At which pressure does the lattice parameter c of Cs2TlAuI6 (P4/mmm) come to 11.34 Å, within 0.06 Å? We answer this with PBE calculations in GPAW. The settings we can compute are limited to 0, 2, 4 and 8 GPa.

The starting point is 0 GPa, with a result of 12.02 Å. The value so far is too high. Since pressure usually shortens the lattice parameters, the next setting to try is 4 GPa, which gave 11.46 Å.

The last step went the right way but not far enough, so we go further, to 8 GPa. That gives 11.17 Å. Neither 4 GPa nor 8 GPa gets within the tolerance of the target, although 11.34 Å sits between their results and the two settings are neighbours. The closer result belongs to 4 GPa, at 11.46 Å. Drawing a straight line between the two results, the target would be reached at about 5.7 GPa.